This search concerns Li2Se (antifluorite): which strain along [001] under uniaxial stress gives a phonon-limited electron mobility at 300 K across the stress of 134 cm²/(V s), within 2 cm²/(V s)? Each run is a PBEsol calculation in Quantum ESPRESSO. Mobilities combine HSE06 bands (VASP) with GGA electron–phonon couplings (Quantum ESPRESSO). We can only run the calculations at -1.6, -0.8, 0, +0.8 and +1.6 %.

At +0.8 %, the first result is 110 cm²/(V s). That is too low. One run does not show which way to go, so a second run follows at +1.6 %. It gives 109 cm²/(V s). Wrong direction. Going to the other side, at 0 %, gives 118 cm²/(V s). This moved in the right direction, though not far enough. The next run is further on, at -1.6 %, and gives 146 cm²/(V s). The linear estimate from the last two runs puts the target near -0.91 %. We run at -0.8 %, the closest setting available, and get 133 cm²/(V s). This meets the target of 134 cm²/(V s) within the tolerance. The search is complete.